**Selecting a crystal with a set volume per atom from crystals that contain titanium**

Task: find which of 13 crystals that contain titanium has a volume per atom of 11.40 Å³, within 0.20 Å³. The volume per atom is calculated for one candidate at a time with PBEsol in Quantum ESPRESSO. The mean atomic mass is available for all candidates beforehand:

| candidate | mean atomic mass (u) |
|---|---|
| TiNbC2 (P2/m) | 41.2 |
| LiHfTiBiO6 (F-43m) | 53.8 |
| TiCrN2 (P4/mmm) | 32.0 |
| HfTiPb2O6 (Fm-3m) | 73.7 |
| HfTiWN3 (Imm2) | 75.4 |
| TiCu2HgS4 (I-42m) | 63.0 |
| Ti2SiSnO8 (Pmmm) | 30.9 |
| Ti2SiGe3 (C222) | 57.0 |
| Ti2TaNi3Ge3 (Amm2) | 74.5 |
| ZrTiN2 (P4/mmm) | 41.8 |
| ZrTi2C3 (Immm) | 37.2 |
| Zr3TiN4 (Pm-3m) | 47.2 |
| TiAlGa2O6 (R3) | 31.0 |

Within crystals that contain titanium, candidates with a higher mean atomic mass have mostly shown a larger volume per atom in earlier results, which directs the selection.

TiCrN2 comes first and gives 8.93 Å³. Next, with a higher mean atomic mass: Zr3TiN4 (47.2 u), giving 11.27 Å³. This crystal is the one sought, and the search ends.